This search covers 11 films that contain oxygen. The goal is an electron affinity of 3.0 eV, within 0.1 eV. Candidates are calculated one at a time with LDA in Quantum ESPRESSO 7.5. For each candidate, the mean nearest-neighbour distance is already known from previous calculations. The table collects them.

```json
[
  {"candidate": "In2Si2O7(110)", "crystal structure": "C2/m", "film": "5.1 Å", "mean nearest-neighbour distance (Å)": 1.7072},
  {"candidate": "AlGa3O6(100)", "crystal structure": "–", "film": "12 Å, Al at the surface", "mean nearest-neighbour distance (Å)": 1.8407},
  {"candidate": "Sr3Ca2O5(010)", "crystal structure": "C2/m", "film": "5.2 Å", "mean nearest-neighbour distance (Å)": 2.3076},
  {"candidate": "HfO2(010)", "crystal structure": "P2_1/c", "film": "10.3 Å", "mean nearest-neighbour distance (Å)": 2.0120},
  {"candidate": "NaNbO3(11-20)", "crystal structure": "R3c", "film": "5.4 Å", "mean nearest-neighbour distance (Å)": 1.9514},
  {"candidate": "TiSiO4(010)", "crystal structure": "Cmmm", "film": "9.4 Å", "mean nearest-neighbour distance (Å)": 1.8044},
  {"candidate": "ZrHfO4(010)", "crystal structure": "Pc", "film": "15.0 Å", "mean nearest-neighbour distance (Å)": 2.0486},
  {"candidate": "MgO(110)", "crystal structure": "rock salt", "film": "8.8 Å", "mean nearest-neighbour distance (Å)": 2.0135},
  {"candidate": "LaYSc2O6(010)", "crystal structure": "Cm", "film": "6.8 Å", "mean nearest-neighbour distance (Å)": 2.0284},
  {"candidate": "Al2CO(11-20)", "crystal structure": "P-6m2", "film": "8.6 Å", "mean nearest-neighbour distance (Å)": 1.9199},
  {"candidate": "LaTaO4(001)", "crystal structure": "P2_1/c", "film": "7.6 Å", "mean nearest-neighbour distance (Å)": 1.9676}
]
```

Earlier data on films that contain oxygen help here. In these, the electron affinity is mostly smaller where the mean nearest-neighbour distance is larger. This tells us which candidate to try.

First comes AlGa3O6(100). The calculated electron affinity is 4.3 eV. Too high. We move to a larger mean nearest-neighbour distance and choose NaNbO3(11-20) (1.9514 Å). The result is 2.6 eV. A straight line through the last two results puts the target at a mean nearest-neighbour distance of about 1.9254 Å. Of the remaining candidates, Al2CO(11-20) comes nearest, with 1.9199 Å. It gives 3.0 eV. The value agrees with 3.0 eV within the tolerance. So this crystal is the one we wanted.